Runs with HSE06@PBE in GPAW search for the strain along [0001] under uniaxial stress that brings the minimum direct gap of LiAlO2 (R-3m) to 8.460 eV, within 0.007 eV. All crystals were relaxed with PBEsol first. The available settings are -0.5, 0, +0.5 and +1 %, and nothing in between can be run.

A first calculation at +0.5 % returns 8.371 eV.
Too low so far. With a single point the direction is unknown, so −0.5 % is tried next, giving 8.464 eV.
That is within the tolerance of the target, so the search ends.
Interpolation between the runs puts exactly 8.460 eV at roughly −0.457 %.